This search looks for the strain along [001] under uniaxial stress at which the uniaxial stress of ScTaPb2O6 (Amm2) comes to 0.7 GPa, to within 0.1 GPa. PBEsol calculations, run in the unnamed plane-wave code. The grid of settings is fixed at -1, -0.5, +0.5 and +1 %, so every run has to use one of these.

The starting run, at +1 %, yields 1.3 GPa.

Current result: too high. Because more stretching needs more tensile stress, +0.5 % is the setting to try next. The run gives 0.7 GPa.

This is within tolerance of the target, so the search ends.